# Locating the biaxial strain in its plane at which Sb2Te2Se (single layer) reaches a target film height

Target: a film height of 7.25 Å for Sb2Te2Se (single layer), within 0.01 Å. Variable: biaxial strain in its plane. Method: PBE in VASP 6.6.1. Runs are available only at -1, -0.5, 0, +0.5 and +1 %.

The search begins at 0 %, with a result of 7.29 Å. The result exceeds the target, but one point does not fix the direction. Second run at -1 %: 7.36 Å. A straight line through the last two runs reaches the target at about +0.57 %. The nearest available setting, +0.5 %, gives 7.25 Å. The result lies within tolerance. Total: three runs.